For InN (zinc blende), we look for the thickness of a film with (110) faces at which the surface energy comes to 1.253 J/m² within 0.006 J/m². All runs use PBE and are done in VASP. Runs can be done at 3.6, 7.1, 10.7 and 14.3 Å, but not at any setting in between or beyond.

We start at 14.3 Å and get 1.265 J/m².

Starting at one end of the range gave a value above what we want. From here the search can only go one way, so we try 10.7 Å. The result is 1.264 J/m².

The last step went the right way but not far enough, so the next run is at 3.6 Å, further on. It gives 1.041 J/m².

The runs at 3.6 Å and 10.7 Å fall on either side of the target. A run at 7.1 Å, in between, gives 1.250 J/m².

This lies within the tolerance, and we stop here after four runs.

The table below lists every run described above, in the order in which they were made.

| thickness (Å) | surface energy (J/m²) |
|---|---|
| 14.3 | 1.265 |
| 10.7 | 1.264 |
| 3.6 | 1.041 |
| 7.1 | 1.250 |